For ZrCo2Si2 (I4/mmm), the question is which pressure gives an elastic constant C33 of 379.1 GPa within 6.0 GPa. It is answered with PBEsol calculations, run in VASP. Calculations can be run only at the settings 0, 5, 10, 15 and 20 GPa, so the answer has to be taken from among these values.

A first run is made at 10 GPa. It gives 411.1 GPa. This lies above the target. To see which way the value moves, a second run is made at 20 GPa, which gives 469.5 GPa. Following a straight line through the last two runs, the target lies near 4.5 GPa. The next run uses 5 GPa, the nearest setting, and gives 379.9 GPa. This meets the target of 379.1 GPa within the tolerance, and no further runs are needed.